Goal: a maximum zone-centre phonon frequency without LO shift of 405.5 cm⁻¹ ± 1.0 cm⁻¹ for SiGe5 (P-3m1), by varying the biaxial strain in the (0001) plane. Calculations: PET-OMAD-S, UPET 0.3.1. The search is restricted to the settings -3, -2, -1 and 0 %.

Start at 0 %, which gives 382.8 cm⁻¹. Since the first run, at an end setting, already gave a value that is too low, only one side is left. Next: -1 %, giving 391.0 cm⁻¹.

A straight line through the last two runs reaches the target near -2.8 %. The nearest available setting, -3 %, gives 405.6 cm⁻¹. The target of 405.5 cm⁻¹ is met within the tolerance, and the search stops here.